## Tuning the in-plane stress of ZrTi3Si3Ge (Pm) by biaxial strain in the (010) plane

Using UPET and PET-OMAD-S, a series of runs was performed on ZrTi3Si3Ge (Pm) to locate the biaxial strain in the (010) plane at which its in-plane stress equals -1.71 GPa within 0.40 GPa. The setting may take the values -1.5, -0.75, +0.75 and +1.5 % and no others.

Starting at +1.5 %, the calculation returns 3.56 GPa. So far the value is too high. It is known that more stretching needs more tensile stress. The search therefore continues with +0.75 %, and the result is 1.85 GPa. Fitting a straight line to the two most recent points suggests about -0.81 %. The closest setting that can be used is -0.75 %, where the result is -1.97 GPa. The tolerance is satisfied with this run, which concludes the search after three runs.